# Fe7Co (Im-3m): adjusting the biaxial strain in the (001) plane to reach a set strain normal to the plane

Suppose we need Fe7Co (Im-3m) with a strain normal to the plane of 1.2 %, within 0.2 %. Which biaxial strain in the (001) plane achieves this? Calculations with PBEsol in VASP will tell. Calculations are available only at the following settings: -2.4, -1.2, +1.2 and +2.4 %.

To start, we try +2.4 %, which gives -2.2 %. Recall that a crystal that is stretched in a plane usually gets thinner across it. The value so far being too low, the next run takes -1.2 %, and the result is 1.3 %.

With this result inside the tolerance, the search ends after two runs. By interpolation, the setting for exactly 1.2 % is about -1.10 %.